**Choosing a crystal with a set volume per atom from a group of crystals of two elements**

This search looked for a crystal among 12 crystals of two elements with a volume per atom of 21.495 Å³, within 0.600 Å³. The volume per atom was computed one candidate at a time, with PBE in the unnamed plane-wave code.

Before the search began, the mean atomic mass of each candidate was known. It is given below.

```
candidate  structure  mean atomic mass (u)
NbSn2           Fddd                110.11
Ta2O5           Pbam                 63.13
GaN         wurtzite                 41.87
WC          wurtzite                 97.93
Pd2Si         I4/mmm                 80.31
In3W           Fm-3m                132.07
In3Sn         I4/mmm                115.79
Mn2Ni3          Immm                 57.19
WO2         P4_2/mnm                 71.95
TaGe        P6_3/mmc                126.79
Cd4Pd3          C2/m                109.84
PrMg2       I4_1/amd                 63.17
```

Since earlier results for crystals of two elements mostly paired a higher mean atomic mass with a larger volume per atom, this was used to decide which candidate to try.

The search began with NbSn2. Its volume per atom came out as 22.824 Å³.

To bring the value down, a candidate with a lower mean atomic mass was needed. The choice was WC, at 97.93 u, and its result was 12.674 Å³.

From a straight line through the last two results, the target corresponded to a mean atomic mass of about 108.52 u. Among the candidates left, Cd4Pd3 was nearest at 109.84 u. Its result was 21.123 Å³.

This crystal was therefore the one sought, found after three runs.